### A crystal with a given band gap among crystals that contain copper

We look among 13 crystals that contain copper for a band gap of 1.770 eV within 0.080 eV, calculating one candidate after another with LDA in GPAW 26.7.0. Each structure was first relaxed with HSE06. The table gives the known mean atomic mass for every candidate.

| candidate | mean atomic mass (u) |
|---|---|
| AlCuTe2 (I-42d) | 86.43 |
| ZnGa2CdCu2S6 (P1) | 53.06 |
| ScCuS2 (R-3m) | 43.16 |
| Y2CuAgO4 (P-6m2) | 51.65 |
| CdCu2SnS4 (I-4) | 60.81 |
| AlCuO2 (R-3m) | 30.63 |
| Y2CuAgO4 (P-3m1) | 51.65 |
| Mg2ScCuS4 (Pmm2) | 35.67 |
| CdCuAgSiTe4 (I-4) | 102.79 |
| GaCuS2 (R-3m) | 49.35 |
| ScIn2Cu3O6 (C2/m) | 46.77 |
| GaCdCuS3 (Cm) | 56.98 |
| YCuO2 (P6_3/mmc) | 46.11 |

In earlier results for crystals that contain copper, mean atomic masses and band gaps mostly move in opposite directions, a higher mean atomic mass going with a smaller band gap. This guides the choice. First: GaCdCuS3, giving 0.194 eV. Below the target, so a lower mean atomic mass is needed: AlCuO2, at 30.63 u, gives 1.965 eV. A linear estimate places the target near a mean atomic mass of 33.53 u. Of the remaining candidates, Mg2ScCuS4 (35.67 u) is closest and yields 0.687 eV. No remaining candidate lies in the required mean atomic mass window of 30.63 u to 35.67 u, which follows from the results and the rule that guided the search. The search therefore stops here, after three runs. Closest was AlCuO2, at 1.965 eV.